Among 10 crystals of space group P-3m1 I want to find one with a maximum zone-centre phonon frequency without LO shift of 203.15 cm⁻¹, within 20.00 cm⁻¹. The maximum zone-centre phonon frequency without LO shift is computed with PET-OMat-S in UPET for one candidate after another.

For each candidate the bulk modulus is already available from earlier calculations. I list them here.

```
candidate   bulk modulus (GPa)
Ti3Al2W3C4                 200
YScN2                      171
ScIn2N3                    172
Sr2MgS3                     54
Cu2AuBi3                    67
Hf2Ti4CN                   124
NbAlSiC                    132
NbMnBi2                     55
Ni2Bi3                      61
MnCrBi2                     56
```

I rely on a pattern seen earlier for crystals of space group P-3m1: those with a higher bulk modulus mostly show a higher maximum zone-centre phonon frequency without LO shift.

For YScN2, the first candidate, I find 590.32 cm⁻¹. The result is too high. The next candidate should have a lower bulk modulus, so I take Cu2AuBi3, with 67 GPa, and obtain 194.97 cm⁻¹. That is within the tolerance, so this is the crystal I was looking for.